**Selecting from crystals of three elements by effective hole mass**

Task: among 10 crystals of three elements, find one whose effective hole mass is 0.5 mₑ, within 0.1 mₑ. Candidates are computed one after another. We use PBE in SIESTA. The structures used here come from a relaxation with PBEsol.

From earlier calculations we have the following band gaps.

| candidate | band gap (eV) |
|---|---|
| ZrTi3O8 (Pmm2) | 2.8 |
| YSb5O12 (R-3m) | 3.1 |
| Mg3AsP (Cmme) | 0.5 |
| In3SbO6 (R3) | 1.4 |
| SrMgO2 (Pnma) | 3.1 |
| ZnBe3O4 (Amm2) | 3.7 |
| Si5PbC6 (Cm) | 0.6 |
| Si7Ge8Sn (Pm) | 0.3 |
| Al3InO6 (R-3) | 3.7 |
| HfSnO3 (I4/m) | 1.5 |

The choice rests on earlier results for crystals of three elements. There, a larger band gap mostly comes with a larger effective hole mass.

SrMgO2 is calculated first. Its effective hole mass is 1.0 mₑ. Too high. The next candidate needs a smaller band gap. We take HfSnO3, at 1.5 eV. The result is 1.0 mₑ. The value is too high. We choose Si7Ge8Sn, whose band gap is smaller, at 0.3 eV. It returns 0.1 mₑ. The linear estimate from the last two results is a band gap of about 0.8 eV. The closest remaining candidate is Si5PbC6, with 0.6 eV. Its result is 0.5 mₑ. This crystal is the one we were looking for. The search ends.